Which of 11 crystals that contain zinc reaches a band gap of 1.65 eV, within 0.08 eV? We compute candidates one by one using LDA in CP2K. Earlier calculations give the mean nearest-neighbour distance for each candidate, listed in the table below.

| candidate | mean nearest-neighbour distance (Å) |
|---|---|
| Na2ZnSnO4 (P-1) | 2.1258 |
| MnZn3 (Cu3Au type) | 2.6129 |
| Zn3Br4F2 (I4/mmm) | 2.2105 |
| V2ZnO6 (C2/m) | 1.7365 |
| Zn2SbI (P3m1) | 2.5993 |
| Zn3InSe3S (P4/mmm) | 2.6303 |
| MgZnTe2 (P-4m2) | 2.6629 |
| Mg3Zn2S5 (I4/mmm) | 2.5278 |
| Zn2Si2Te3S3 (C2/m) | 2.4092 |
| ZrZnO3 (R3c) | 1.9915 |
| Zn2CdS3 (Cmc2_1) | 2.3357 |

Among crystals that contain zinc, a larger mean nearest-neighbour distance mostly goes with a smaller band gap, according to earlier results. The search uses this to pick candidates.

MnZn3 goes first, with a band gap of 0.00 eV. That is too low, so we move to a crystal with a smaller mean nearest-neighbour distance: Zn3Br4F2, at 2.2105 Å. It gives 1.68 eV. This crystal fits 1.65 eV, so the search closes after two runs.